We want a crystal with a density of states near the Fermi level of 0.304 states/eV per atom, within 0.007 states/eV per atom, from a list of 13 crystals that contain silicon. Method: r2SCAN, program: VASP, one candidate per run. The structures used here were relaxed with r2SCAN+rVV10 first. Known mean atomic mass values for the candidates:

```
candidate   structure  mean atomic mass (u)
Si4Ge2SnC3       Imm2                  41.2
SiGe5C2          P3m1                  51.9
Si4GeC3           R3m                  27.6
ZrSi3Ge2C2       P3m1                  43.1
HfSi3Ge2C2       P3m1                  54.0
SiPbC2           Pmm2                  64.8
Si2C3             R3m                  18.4
Si4Ge2PbC3        R3m                  50.1
HfSiC2          P-6m2                  57.6
Si3Ge2PbC2       P3m1                  57.6
Si3GeC4          Pmm2                  25.6
TiSiC2          P-6m2                  25.0
SiSn2C            R3m                  69.4
```

Earlier work on crystals that contain silicon suggests a rule of thumb: where the mean atomic mass is higher, the density of states near the Fermi level is mostly higher too. We follow it here. Starting with ZrSi3Ge2C2: 0.249 states/eV per atom. Too low, so we chose HfSi3Ge2C2, with a higher mean atomic mass of 54.0 u. It gives 0.255 states/eV per atom. Below target. Next is SiPbC2, with a higher mean atomic mass (64.8 u). Result: 0.303 states/eV per atom. This one fits 0.304 states/eV per atom within the tolerance, so the search ends here after three runs.